The question addressed here is at which strain along [001] under uniaxial stress the volume per atom of GaInCu2O4 (C2/m) reaches 12.18 Å³, within 0.01 Å³. It is answered by PBEsol calculations in VASP. The available runs are restricted to -2, -1, 0, +1 and +2 %, and no intermediate settings can be computed.

Starting at 0 %, the calculation returns 12.31 Å³. The current value is too high. It is known that stretching a crystal usually gives it more volume. The search therefore moves to -1 %, which yields 12.25 Å³. A straight line through the last two runs reaches the target at about -2.2 %. The nearest available setting, -2 %, gives 12.19 Å³. This value meets the target of 12.18 Å³ within the tolerance, and no further run is needed.